Search over biaxial strain in the (001) plane for a target mean nearest-neighbour distance of TiTaN2 (P4/mmm)

Target: mean nearest-neighbour distance of TiTaN2 (P4/mmm) equal to 2.1553 Å (tolerance 0.0020 Å). Varied: biaxial strain in the (001) plane. Method: PET-OMat-S, UPET. The data set contains runs at 0, +1, +2 and +3 % and at no other settings.

The search starts at +2 %, which gives 2.1445 Å.

Below target, direction unknown. Next run at +3 %: 2.1349 Å.

A linear estimate based on the last two runs gives +0.9 %. The closest available setting is +1 %. It yields 2.1554 Å.

This value meets the target within the tolerance, and the search is finished after three runs.

The runs described above are listed below in the order in which they were made.

```
strain (%),mean nearest-neighbour distance (Å)
2,2.1445
3,2.1349
1,2.1554
```